I looked for a crystal among 9 crystals that contain niobium with a longitudinal speed of sound of 7.744 km/s, within 0.080 km/s, calculating the longitudinal speed of sound for one candidate at a time with PET-OMat-S in UPET. The following table lists the mean atomic mass of each candidate, which was known before the search.

| candidate | structure | mean atomic mass (u) |
|---|---|---|
| Sr2TiNbO6 | P4/mmm | 41 |
| NbVW2Si5 | Cm | 72 |
| K2NbSbO6 | P4/mmm | 39 |
| NbCoAg | Imma | 87 |
| ZrNbMoC2 | R3m | 61 |
| HfNbO4 | Cmmm | 56 |
| TaNb4P5 | C2/m | 71 |
| Nb6CN2 | P-31m | 66 |
| NbSi2 | P6_422 | 50 |

For crystals that contain niobium, earlier calculations show that the longitudinal speed of sound mostly falls as the mean atomic mass rises: a higher mean atomic mass usually comes with a lower longitudinal speed of sound. This guided my choice. The first candidate is TaNb4P5, whose longitudinal speed of sound comes out as 5.659 km/s. To raise the result, I turned to K2NbSbO6, which has a lower mean atomic mass of 39 u. Its result is 7.824 km/s. The search therefore ends here, with this crystal as the one sought.